**Tuning the lattice parameter c of ZrN (rock salt) by share of N replaced by C**

At what share of N replaced by C does the lattice parameter c of ZrN (rock salt) come to 4.60 Å, within 0.01 Å? Calculations with PBE in Quantum ESPRESSO 7.5 will settle this. We should keep in mind that runs can only be made at the following settings: 0, 33.3, 66.7 and 100 %.

A first run at 100 % yields 4.71 Å.

With the first run at one end of the range and its value too high, there is only one direction left to search. 66.7 % comes next and yields 4.67 Å.

The straight line through the two most recent results crosses the target close to 8 %. So we run at 0 %, the nearest setting, and get 4.60 Å.

With this the target of 4.60 Å is reached within the tolerance, and the search ends after three runs.